# Searching crystals of space group Cm that contain phosphorus for a crystal with the volume per atom I need

Among 13 crystals of space group Cm that contain phosphorus, I looked for one with a volume per atom of 14.63 Å³ (within 0.50 Å³), calculating the candidates one after another with PET-MAD-S 1.6 in UPET.

The mean atomic mass is already known for every candidate and is listed below.

| candidate | mean atomic mass (u) |
|---|---|
| Al5Sb2P3 | 47 |
| Ga3SbAsP | 73 |
| In5SbAs3P | 95 |
| AlGa5P6 | 47 |
| Ge2SnPbAs2P2 | 85 |
| GaB4P5 | 27 |
| WMoAsP3 | 75 |
| Ga6As3P2N | 60 |
| AlB3As2P2 | 34 |
| AlB3PN3 | 17 |
| Ga5InP6 | 54 |
| AlGaIn4As5P | 80 |
| Ga6As5P | 69 |

Earlier results for crystals of space group Cm that contain phosphorus show that those with a higher mean atomic mass mostly have a larger volume per atom, which helps guide the choice of the next candidate. Starting with GaB4P5, the calculation gives 13.08 Å³. The result is too low, so a crystal whose mean atomic mass is higher comes next. That is AlB3As2P2 (34 u), which gives 14.58 Å³. Since this meets the target value 14.63 Å³, the search is finished.